Question: which of the 9 crystals of space group P4/mmm that contain sulfur has a bulk modulus of 63.3 GPa, within 2.0 GPa? I calculate the bulk modulus with SevenNet-l3i5 in SevenNet, one candidate at a time.

For each candidate the mean nearest-neighbour distance is already known from earlier calculations, as follows.

| candidate | mean nearest-neighbour distance (Å) |
|---|---|
| Sn2SeS | 2.9751 |
| Zn4Te2SeS | 2.6704 |
| NbSF2 | 2.1507 |
| Hg4Te2SeS | 2.8852 |
| Eu2TeS | 3.1349 |
| SrCaCu2S4 | 2.5062 |
| Cd4Te2SeS | 2.8743 |
| Pb2TeS | 3.1492 |
| BaCaW2S6 | 2.5735 |

For crystals of space group P4/mmm that contain sulfur, earlier results suggest that the bulk modulus is mostly lower where the mean nearest-neighbour distance is larger. I pick candidates on that basis.

Run 1 is Eu2TeS, giving 36.7 GPa. Too low, so next a crystal with a smaller mean nearest-neighbour distance: Zn4Te2SeS, at 2.6704 Å. It gives 57.4 GPa. The linear estimate from the last two results is a mean nearest-neighbour distance of roughly 2.5380 Å. The closest remaining candidate is SrCaCu2S4, at 2.5062 Å. Result: 62.8 GPa. This is the crystal I was looking for, and the search ends after three runs.